The aim is to find, among 8 crystals that contain tungsten, one with a formation energy of -2.12 eV/atom, within 0.07 eV/atom. Candidates are calculated one by one with PBEsol in VASP 6.6.1.

Earlier calculations give the mean nearest-neighbour distance of each candidate:

```
candidate   structure  mean nearest-neighbour distance (Å)
CoPd2W2Si4       P3m1                                 2.39
Nb2WMo2          R-3m                                 2.74
MgCu2WO6           R3                                 1.95
TaWMo            I4mm                                 2.73
WMoO5            C2/m                                 1.89
RuW              Pmma                                 2.68
MnWMoB2          Cmmm                                 2.13
ReWP2            Pmm2                                 2.43
```

Earlier results for crystals that contain tungsten show that those with a larger mean nearest-neighbour distance mostly have a higher formation energy. This guides the choice of candidate.

For CoPd2W2Si4, the first candidate, the formation energy comes out as 0.06 eV/atom. Too high. Next comes WMoO5, with a smaller mean nearest-neighbour distance of 1.89 Å. Result: -2.08 eV/atom. A match. Search finished after two runs.